Goal: among 10 crystals that contain aluminium, find one with a volume per atom of 18.42 Å³ within 0.20 Å³. Each candidate is calculated in turn with PBE using VASP 6.6.1. Already known for every candidate is its mean atomic mass, given here.

| candidate | structure | mean atomic mass (u) |
|---|---|---|
| AlW | R-3m | 105.4 |
| BaAlH6 | P1 | 21.3 |
| Al3Ag4 | P6/mmm | 73.2 |
| Zr3Al | Im-3m | 75.2 |
| Al3B2N5 | Cm | 17.3 |
| Al5Cu3 | Pmmm | 40.7 |
| Al3B2As | P-62m | 29.6 |
| KAlH5 | Immm | 10.2 |
| AlGa2 | P-6m2 | 55.5 |
| Al2B2N | I4/mmm | 17.9 |

The choice is guided by earlier results for crystals that contain aluminium: where the mean atomic mass is higher, the volume per atom is mostly larger too. With Al5Cu3 as the starting point, the result is 14.46 Å³. Since the result falls short of the target, Zr3Al follows, with a higher mean atomic mass of 75.2 u, and yields 23.08 Å³. Drawing a straight line through the last two points suggests a mean atomic mass of roughly 56.5 u, so AlGa2 (55.5 u) is next. It gives 18.10 Å³. Too low. Turning to a higher mean atomic mass, the next candidate is Al3Ag4 (73.2 u), which gives 18.31 Å³. That matches the target of 18.42 Å³, so this is the crystal the search was looking for. Total: four runs.